This workflow searches 8 crystals that contain phosphorus for one whose band gap equals 1.5 eV to within 0.1 eV, calculating candidates one after another with G0W0@PBE in VASP 6.6.1. Structural relaxation was carried out earlier with rVV10, and the relaxed structures served as input for these calculations.

Each candidate's mean atomic mass is already known and serves as a guide. The values are listed below.

\begin{tabular}{lrr}
\hline
candidate & structure & mean atomic mass (u) \\
\hline
SrPbPCl & Pmm2 & 90 \\
AlB2PN2 & Cm & 18 \\
BP & zinc blende & 21 \\
SrPbPBr & Pmm2 & 101 \\
GaAsP2Te6 & R3 & 97 \\
GaAsP2Se6 & R3 & 68 \\
GaB2PN2 & Cm & 25 \\
SiGeP2 & P3m1 & 41 \\
\hline
\end{tabular}

Among crystals that contain phosphorus, earlier results show that those with a higher mean atomic mass mostly have a smaller band gap. This guides the choice of the next candidate.

For GaB2PN2, the first crystal calculated, the band gap is 2.3 eV.

Since the result lies above the target, a crystal with a higher mean atomic mass is taken next: GaAsP2Se6, at 68 u, which gives 1.1 eV.

With the last result too low, SiGeP2 is chosen next for its lower mean atomic mass of 41 u. Its calculation gives 1.5 eV.

With this value the crystal meets the requirement, and no further candidates need to be calculated.